### Searching crystals of space group R32 for a chosen band gap

Which of 14 crystals of space group R32 has a band gap of 1.98 eV, within 0.10 eV? We calculate the band gap for one candidate at a time, with LAK in VASP. The structures used here come from an earlier relaxation with PBEsol.

We start from the mean atomic mass, which is known for all candidates:

```
candidate  mean atomic mass (u)
V3S2                       43.4
Au10SbAs                  180.5
SrTiIn2O6                  46.1
LaYAl2O6                   37.8
AlInO3                     38.0
Zr3Ta2Al                  110.4
Ni3S2                      48.0
SrSc2SnO6                  39.2
KLiTa2O6                   50.4
Ta3Nb3Si2                 109.7
CdSnO3                     55.8
SrSc2TiO6                  32.1
ScBiO3                     60.4
Al2SnPbO6                  47.6
```

Among crystals of space group R32, a higher mean atomic mass mostly goes with a smaller band gap. Earlier results show this. It guides our choice. The first candidate is Al2SnPbO6. Its band gap comes out as 0.33 eV. The value is below the target. Next comes SrSc2TiO6, whose mean atomic mass is lower at 32.1 u. The result is 2.53 eV. Linear estimate puts the mean atomic mass at about 36.0 u, so LaYAl2O6 (37.8 u) is next. It gives 5.38 eV. The rule of thumb did not work for LaYAl2O6. Its result lies further from the target. The mean atomic mass is only part of the story. We go on. Being too high, the value calls for a higher mean atomic mass. For SrTiIn2O6, with 46.1 u, the result is 2.07 eV. This crystal meets the target of 1.98 eV. The search ends after four runs.